My aim was a crystal with an ionisation energy of 5.098 eV, within 0.060 eV, chosen from 11 films with (11-20) faces. I calculated each candidate's ionisation energy in turn with PBEsol in VASP. Before choosing, it helps to look at the band gap of the candidates, which earlier calculations have already supplied. The table below gathers them.

```
candidate          crystal structure             film  band gap (eV)
LaLuY2O6(11-20)                 P3m1            7.4 Å          2.826
Cu2AsBr(11-20)                  P3m1            7.1 Å          0.257
MgZnCd2S4(11-20)                P3m1            6.0 Å          2.360
MgZn3Se2S2(11-20)               P3m1            7.8 Å          2.409
ScAlP2(11-20)                   P3m1            8.0 Å          1.358
Bi2TeSe(11-20)                  R-3m            4.7 Å          0.243
Si3Sn(11-20)                     R3m  4.0 Å, H-capped          1.965
BeO(11-20)                  wurtzite            5.4 Å          5.904
RbGdSe2(11-20)                  R-3m            4.2 Å          1.828
Tl3AsSe3(11-20)                  R3m           14.7 Å          0.829
In2AsN(11-20)                   P3m1            7.7 Å          0.391
```

In earlier results for films with (11-20) faces, a larger band gap is mostly paired with a higher ionisation energy. I used that pattern to decide which candidate to try.

I started with Cu2AsBr(11-20), which gives 4.492 eV. The result is below the target, so I picked ScAlP2(11-20), whose band gap is larger at 1.358 eV. It gives 5.063 eV. That value is what I was looking for, so the search ends with this crystal.